### Finding among crystals that contain nitrogen a crystal with a target band gap

The exercise asked which of 13 crystals that contain nitrogen had a band gap of 1.713 eV, within 0.200 eV. The band gap was calculated with LDA in CP2K 2026.2, one candidate at a time. The table below lists the volume per atom of each candidate, taken from earlier calculations.

| candidate | volume per atom (Å³) |
|---|---|
| BN (zinc blende) | 5.8 |
| ScAlBN3 (P3m1) | 9.9 |
| Ga2In2As3N (Pm) | 21.4 |
| Al2GaInN4 (P-4m2) | 11.6 |
| Al4GaBN6 (Cm) | 9.6 |
| Ga5AsP3N (R3m) | 18.5 |
| ScAlN2 (R-3m) | 9.5 |
| ZnGeN2 (P-6m2) | 12.3 |
| Al2Ga3P2N3 (R3m) | 14.2 |
| ScAl3N4 (P-43m) | 11.1 |
| Sc3InN4 (Pmm2) | 13.2 |
| Ga4SbAsN2 (P3m1) | 16.8 |
| InAlN2 (Cm) | 12.5 |

For crystals that contain nitrogen, earlier results indicated that a larger volume per atom mostly went with a smaller band gap. We used this to choose among the candidates.

We began with Ga5AsP3N and obtained 0.000 eV. Since the value was below the target, the search moved to a smaller volume per atom with Sc3InN4, at 13.2 Å³, which gave 1.318 eV. Drawing a straight line through the last two results, we estimated that the target lay at a volume per atom of about 11.6 Å³. The closest remaining candidate was Al2GaInN4 (11.6 Å³), which gave 1.909 eV. The value was close enough to 1.713 eV, and the search stopped with this crystal.